Tuning the birefringence of LaClO (P4/nmm) by biaxial strain in the (001) plane

This search concerned the biaxial strain in the (001) plane needed for LaClO (P4/nmm) to reach a birefringence of -0.071, within 0.001. The birefringence was calculated with PBE, using VASP. The calculations were restricted to the settings -3, -1.5, 0, +1.5 and +3 %, and no other values were accessible.

The search began at +3 %, which gave -0.059. Since the first run was at the limit of the range and gave too high a value, every remaining candidate lay on one side of it. The following run used 0 % and returned -0.062. The last step had gone the right way but not far enough, so the next run was made further on, at −1.5 %. It gave -0.065. A straight line through the last two runs reached the target at about −4.5 %. The nearest available setting was −3 %, which gave -0.071. This was within the tolerance, and the search ended there.